Determination of the pressure that gives Ga2In3AsP4 (R3m) the required volume per atom

The pressure is varied until the volume per atom of Ga2In3AsP4 (R3m) equals 22.57 Å³ to within 0.10 Å³. Each run is a calculation with PBEsol in VASP 6.6.1. Calculations are available only at the following settings: 0, 2, 4 and 8 GPa.

An initial calculation at 0 GPa yields 23.78 Å³.

At this stage the result is too high. It is known that pressure lowers the volume per atom. The search therefore moves to 4 GPa, where the calculated value is 22.59 Å³.

As this lies within the tolerance, the search terminates here.